## NbVO5 (Cm): mean nearest-neighbour distance as controlled by biaxial strain in the (001) plane

The question addressed here is what biaxial strain in the (001) plane gives NbVO5 (Cm) a mean nearest-neighbour distance of 1.767 Å, to within 0.002 Å. Each step is a calculation with PBE, carried out in SIESTA. The available settings are limited to -1.5, 0, +1.5 and +3 %.

Run 1 is at +3 % and gives 1.797 Å.
The current value is too high, and stretching a crystal usually moves its atoms apart. The search therefore continued with 0 %, which produced 1.776 Å.
On a straight-line estimate the target falls at about -1.3 %, so the next run is at the nearest setting, -1.5 %. It gives 1.766 Å.
This meets the target within the tolerance, and the search finished after three runs.